For AuO2F6 (P-1), we search for the pressure that brings the lattice parameter a to 4.74 Å, allowing a deviation of 0.01 Å. All runs use vdW-DF-C09 in SIESTA. Only the following settings are available for runs: 0, 1.5, 3 and 4.5 GPa.

Starting at 4.5 GPa, we find 4.51 Å. Because pressure usually shortens the lattice parameters, a result that is too low points toward 3 GPa. Running at 3 GPa, we obtain 4.57 Å. The linear estimate from the last two runs is about −1.2 GPa. The nearest setting we can use is 0 GPa, and it yields 4.74 Å. Since this is within the tolerance, the search is finished after three runs.